## A wanted maximum zone-centre phonon frequency without LO shift sought among crystals of space group P6/mmm

To identify which of 10 crystals of space group P6/mmm reaches a maximum zone-centre phonon frequency without LO shift of 800.56 cm⁻¹, within 20.00 cm⁻¹, the candidates are calculated in turn with SevenNet-0 in SevenNet. Earlier calculations give the following values of the mean nearest-neighbour distance for the candidates.

```
candidate  mean nearest-neighbour distance (Å)
TiB2                                     1.963
SrPt6B2                                  2.269
WO3                                      1.933
Li3N                                     2.026
Li3P                                     2.493
ThCu2H2                                  2.105
Li3As                                    2.537
CaPt6B2                                  2.260
ThAu2                                    2.966
ThNi2H2                                  1.913
```

Earlier results for crystals of space group P6/mmm show that a larger mean nearest-neighbour distance mostly goes with a lower maximum zone-centre phonon frequency without LO shift. This is used to guide the choice.

1. The first candidate is WO3, for which a maximum zone-centre phonon frequency without LO shift of 892.43 cm⁻¹ is obtained.
2. Too high a value is obtained, so the search moves to a larger mean nearest-neighbour distance. For Li3N, with 2.026 Å, the result is 789.33 cm⁻¹.

The target is met by this crystal, so no further candidates are examined.